**Selection from crystals of space group Pm-3m by shear modulus**

Among 13 crystals of space group Pm-3m, a crystal with a shear modulus of 56.96 GPa, within 4.00 GPa, was sought. The shear modulus was calculated for one candidate at a time with PET-OMat-S+D3(BJ) in UPET.

For each candidate, the mean nearest-neighbour distance is available from earlier calculations and is given in the following table.

| candidate | mean nearest-neighbour distance (Å) |
|---|---|
| Sr4SeS3 | 3.0250 |
| Sr3AsCl3 | 3.0251 |
| LaLu3N4 | 2.4376 |
| Ca3SbN | 2.6015 |
| Sr3SbCl3 | 3.1216 |
| La3LuN4 | 2.5756 |
| K8Se3S | 3.2340 |
| Ca3BiCl3 | 2.9851 |
| Sr4Se3S | 3.0835 |
| K8SeS3 | 3.1990 |
| Ca3AsN | 2.5469 |
| Sr3NCl3 | 2.8464 |
| Mg3ZnO4 | 2.1182 |

Within crystals of space group Pm-3m, earlier results link a larger mean nearest-neighbour distance to a lower shear modulus in most cases. The candidates were chosen on this basis. First, Sr4SeS3 was calculated. The result is 33.17 GPa. The value lies below the target. Sr3NCl3, whose mean nearest-neighbour distance is smaller at 2.8464 Å, was calculated next and gives 30.43 GPa. Contrary to the expected trend, the result for Sr3NCl3 is further from the target. The mean nearest-neighbour distance is therefore not all that counts. Further candidates were calculated. To raise the result, a candidate with a smaller mean nearest-neighbour distance was selected: Ca3SbN, with 2.6015 Å. It gives 55.35 GPa. This crystal meets the criterion, and the search stops here.